### Finding the biaxial strain in the (001) plane that gives HfNb2Pb3O9 (Cmmm) the wanted in-plane stress

At which biaxial strain in the (001) plane does the in-plane stress of HfNb2Pb3O9 (Cmmm) reach 3.64 GPa, within 0.40 GPa? To answer this I ran calculations with r2SCAN in VASP 6.6.1. Runs are possible only at the following settings: -1, -0.5, +0.5 and +1 %.

At −0.5 %, the first calculation gave −1.95 GPa. It is known that more stretching needs more tensile stress. As the value was too low, the next run used +0.5 %, and the result was 1.84 GPa.

A linear estimate based on the last two runs gives about +0.97 %, so I took the nearest available setting, +1 %. It gave 3.57 GPa. With this result the target is met within the tolerance, after three runs.